Candidates from 13 crystals of the NiAs type are calculated one by one with r2SCAN in VASP until one has a Fermi velocity of 3.9 ×10⁵ m/s within 0.2 ×10⁵ m/s. The structures had been relaxed with PBEsol before these calculations.

Each candidate's mean atomic mass, already known, is listed in the table.

```
candidate,mean atomic mass (u)
CrP,41
NiBi,134
MnN,34
NiGe,66
SbTe,125
PdSb,114
PtBi,202
MnAs,65
SiSn,73
NiAs,67
CrTe,90
MnP,43
CrSb,87
```

The choice uses the trend found earlier for crystals of the NiAs type: a higher mean atomic mass mostly comes with a higher Fermi velocity.

1. For the first candidate, SiSn, the Fermi velocity is 11.0 ×10⁵ m/s.
2. A lower mean atomic mass should lower the result, so MnN (34 u) is calculated next, giving 3.6 ×10⁵ m/s.
3. A linear estimate from the last two results places the target at a mean atomic mass of about 36 u. The closest remaining candidate is CrP, at 41 u, which gives 3.9 ×10⁵ m/s.

This result is within tolerance of the target, so this is the crystal sought.